The task is to find the biaxial strain in its plane at which GeBi2Te4 (single layer) has a film height of 11.402 Å, to within 0.020 Å. The answer is sought through PBE calculations in VASP. The available runs are limited to the settings -1, 0, +1 and +2 %.

The first calculation, at 0 %, yields 11.350 Å. This is too low, and a single run cannot show which way to move, so a second run is made at +2 %. It gives 11.147 Å. The last step went the wrong way, so the next run is at -1 %, on the other side. It gives 11.448 Å. The target of 11.402 Å lies between the results for -1 % and 0 %, which are neighbouring settings, but neither falls within the tolerance. The closer of the two is -1 %, at 11.448 Å. A linear interpolation between them reaches the target at about -0.5 %.